### Finding the biaxial strain in the (001) plane that gives CoNi3Si2 (P2_1/m) a wanted mean nearest-neighbour distance

The question is which biaxial strain in the (001) plane gives CoNi3Si2 (P2_1/m) a mean nearest-neighbour distance of 2.2692 Å, to within 0.0010 Å, and it is answered by PBEsol calculations in VASP 6.6.1. Here the available settings are 0, +1.2, +2.4 and +3.6 %, and results exist for no others.

The search opens with a run at +1.2 %, which gives 2.2880 Å.

The value is above the target, but one run alone does not show the direction, so we try +2.4 % next and obtain 2.2824 Å.

Since the last step helped without reaching the target, we continue in the same direction to +3.6 %. The result is 2.2692 Å.

This meets the target of 2.2692 Å within the tolerance, which ends the search.

In order of execution, the runs just described are summarised below.

```
strain (%)  mean nearest-neighbour distance (Å)
1.2                                      2.2880
2.4                                      2.2824
3.6                                      2.2692
```